### Search among crystals of three elements for a crystal with a prescribed formation energy

The search concerned 10 crystals of three elements. A formation energy of -1.30 eV/atom, with a tolerance of 0.09 eV/atom, was to be found, and the candidates were calculated one at a time at the MACE-MPA-0+D3(BJ) level with MACE 0.3.16. Values of volume per atom from earlier calculations are collected below for all candidates.

```json
[
  {"candidate": "SiGeO4 (P-3m1)", "volume per atom (Å³)": 19.0},
  {"candidate": "ScAlN2 (P3m1)", "volume per atom (Å³)": 12.1},
  {"candidate": "LiNbO2 (P6_3/mmc)", "volume per atom (Å³)": 9.8},
  {"candidate": "SnSiO4 (P321)", "volume per atom (Å³)": 19.4},
  {"candidate": "Al5InSb6 (P31m)", "volume per atom (Å³)": 29.8},
  {"candidate": "LiGaO2 (Pna2_1)", "volume per atom (Å³)": 10.9},
  {"candidate": "KLiTe (P4/nmm)", "volume per atom (Å³)": 27.9},
  {"candidate": "GaInSb2 (P3m1)", "volume per atom (Å³)": 31.7},
  {"candidate": "SiPbCl6 (C2)", "volume per atom (Å³)": 29.1},
  {"candidate": "In8Se5S3 (Cm)", "volume per atom (Å³)": 29.2}
]
```

For crystals of three elements, it was found earlier that the formation energy is mostly higher where the volume per atom is larger. This trend is used in selecting candidates. The first candidate was SnSiO4, for which a formation energy of -2.20 eV/atom was obtained. Since the last result was too low, a candidate with a larger volume per atom was taken. For SiPbCl6 (29.1 Å³), -1.25 eV/atom was obtained. This crystal meets the tolerance and is recorded as the result of the search, which required two runs.